The aim here is to find the biaxial strain in the (100) plane at which HfPtS4 (P2/m) has a volume per atom of 19.998 Å³, within 0.030 Å³. The volume per atom was calculated with PBE+D3(BJ) in GPAW. Runs could be performed only at 0, +0.8, +1.6 and +2.4 %.

At 0 %, the first calculation yields 19.809 Å³.

At this point the value is too low. It is known that stretching a crystal usually gives it more volume. Following this, we chose +0.8 %, which gives 19.985 Å³.

This is within the tolerance, so the search is complete.